### Adjusting biaxial strain in the (001) plane to reach a target density in Ag2PdO2 (Immm)

The aim of this series is to determine at which biaxial strain in the (001) plane the density of Ag2PdO2 (Immm) reaches 7.97 g/cm³, within 0.01 g/cm³. Calculations with MACE-MPA-0 in MACE are used to answer this. Only the settings 0, +1.2, +2.4 and +3.6 % are open to calculation in the present work.

The initial run was made at 0 % and produced 8.17 g/cm³. Because stretching a crystal usually lowers its density, a value that is too high indicates which side of the range to pursue. The run at +2.4 % was chosen on that basis and yields 8.05 g/cm³.

A straight line through the last two runs reaches the target at about +4.0 %. The nearest available setting is +3.6 %, which gave 7.98 g/cm³. This lies within the tolerance of the target, and the search is concluded after three runs.